A search among crystals that contain magnesium for a wanted value of Debye temperature

Which of the 10 crystals that contain magnesium has a Debye temperature within 20.0 K of 505.0 K? I calculated the candidates in turn with PET-MAD-S 1.6, using UPET. The table below gives the volume per atom of the candidates, taken from earlier calculations.

<table>
<tr><th>candidate</th><th>structure</th><th>volume per atom (Å³)</th></tr>
<tr><td>Mg4Si3GeN8</td><td>P1</td><td>10.896</td></tr>
<tr><td>Mg3CdTe2SeS</td><td>Pmm2</td><td>29.242</td></tr>
<tr><td>Mg4Cu3AuSn4</td><td>P-43m</td><td>20.357</td></tr>
<tr><td>Mg2GaAgSe4</td><td>Pmn2_1</td><td>25.672</td></tr>
<tr><td>Mg2Si</td><td>antifluorite</td><td>21.137</td></tr>
<tr><td>MgGeO3</td><td>R-3</td><td>9.712</td></tr>
<tr><td>MgZnHgTe3</td><td>P3m1</td><td>32.525</td></tr>
<tr><td>Mg4Cd5HgTe10</td><td>C222</td><td>34.592</td></tr>
<tr><td>MgPb3Te2Se2</td><td>R3m</td><td>30.028</td></tr>
<tr><td>Mg3Zn5Te8</td><td>Pmm2</td><td>30.358</td></tr>
</table>

Among crystals that contain magnesium, a larger volume per atom has generally gone together with a lower Debye temperature in earlier results. The selection here is guided accordingly. The first candidate is Mg4Cd5HgTe10, with a calculated Debye temperature of 150.1 K. Since the result is below the target, I chose a crystal with a smaller volume per atom, namely Mg2Si (21.137 Å³), which gave 588.1 K. A linear estimate from the last two points places the target near a volume per atom of 23.690 Å³. The closest remaining candidate is Mg2GaAgSe4, at 25.672 Å³, which yielded 226.6 K. I have to report that the search did not turn up the crystal. From the data collected so far, and following the selection rule, its volume per atom ought to lie between 21.137 Å³ and 25.672 Å³. No candidate that has not yet been tried sits in that window. For reference, the closest result was 588.1 K for Mg2Si.